### A wanted minimum direct gap among crystals that contain oxygen: work so far

The task is to find, among 13 crystals that contain oxygen, a crystal whose minimum direct gap is 7.384 eV to within 0.200 eV. Each candidate is calculated separately using VASP 6.6.1 with HSE06. For the structures I used geometries previously relaxed with PBEsol.

For every candidate I already have the mean atomic mass, given in this table.

```
candidate                  mean atomic mass (u)
HfTiO4 (I4_1md)                              48
Mg2SiO4 (spinel)                             20
Mg3CdO4 (Pm-3m)                              31
LaFeO3 (R-3c)                                49
Li2SiO3 (Cmc2_1)                             15
BaCdWMoO8 (I-4)                              55
BaTi2SnO6 (Pmm2)                             45
Li2GaRhO4 (P-3m1)                            31
ScGa3O6 (Cm)                                 35
Ti2SiPb3O9 (P4/mmm)                          59
ScBiO3 (cubic perovskite)                    60
Mg2Pt3O8 (P6_3mc)                            59
KScTi2O6 (I-42m)                             28
```

Among crystals that contain oxygen, earlier results show that a higher mean atomic mass mostly goes with a smaller minimum direct gap. I let this guide which candidate to try.

Starting with BaCdWMoO8, I get 4.204 eV for the minimum direct gap.

The value is too low. So the next pick is KScTi2O6, whose mean atomic mass is lower, at 28 u. It gives 3.499 eV.

For KScTi2O6 the value moved the wrong way, contrary to what the rule of thumb suggests. So the mean atomic mass does not decide everything, and I carry on. Since the result is too low, I moved to Li2SiO3, whose mean atomic mass is lower at 15 u. The result is 7.421 eV.

This crystal meets the target of 7.384 eV, and I stopped the search here.